Which biaxial strain in the (001) plane gives ZrTiPb2O6 (I4/m) a mean nearest-neighbour distance of 2.1036 Å, within 0.0010 Å? To find out, we calculate the mean nearest-neighbour distance with LDA in VASP 6.6.1 at several settings. Only the settings -1.5, 0, +1.5 and +3 % are open to calculation, and no values in between can be tried.

Starting at 0 %, we find 2.0898 Å. So far the value is too low. Physics gives a clear hint here: stretching a crystal usually moves its atoms apart. Following that hint, we move to +1.5 % and obtain 2.0965 Å.

Drawing a straight line through the last two results, we expect the target at roughly +3.1 %. We run at +3 %, the closest available setting, and obtain 2.1038 Å. This is within the tolerance, and the search ends here after three runs.